The aim here is to find the thickness of a film with (010) faces at which CoTe2 (Pnnm) attains a mean nearest-neighbour distance of 2.522 Å, to within 0.002 Å. The answer comes from calculations with MACE-MPA-0, run in MACE. Calculations are available only at the following settings: 6.3, 9.4, 12.6 and 15.7 Å.

Starting at 6.3 Å gives a value of 2.500 Å. Since the first run already used an extreme setting and its result came out too low, there was no choice about the direction of the next step. That step was 12.6 Å, with a result of 2.523 Å. The result falls within the tolerance, which concludes the search.